Objective: one of 13 crystals of 5 elements with a band gap of 4.10 eV, to within 0.10 eV. Method: r2SCAN in GPAW, one candidate per run. Geometries were taken from a preceding PBE relaxation.

The following table lists the known mean atomic mass of each candidate.

| candidate | structure | mean atomic mass (u) |
|---|---|---|
| BaSrZrTiO6 | F-43m | 46.0 |
| Li2ZnSiGeO6 | P2 | 25.1 |
| SrLaTaZnO6 | F-43m | 56.9 |
| Al4Ga2SbAs4P | C222 | 58.3 |
| CsRbPdBiAs | Amm2 | 121.7 |
| MgZnCd2Se2S2 | Fmm2 | 67.1 |
| BaZrSnPbO6 | F-43m | 65.0 |
| MgZnSiGeO6 | R3 | 28.6 |
| Al2Ga4SbPN4 | Cm | 45.1 |
| Sr2Bi2BrClO4 | Amm2 | 77.3 |
| AlGa2In3As3P3 | P31m | 69.0 |
| AlGa2In3As4P2 | C222 | 72.7 |
| ScInSiGeO7 | P1 | 33.9 |

Previous results for crystals of 5 elements establish a tendency for the band gap to be smaller where the mean atomic mass is higher. The search makes use of this.

Starting with BaSrZrTiO6, the band gap is 2.80 eV. The value falls short of the target. MgZnSiGeO6, whose mean atomic mass is lower at 28.6 u, is calculated next. It gives 4.05 eV. With this result, the crystal matching the target of 4.10 eV is found.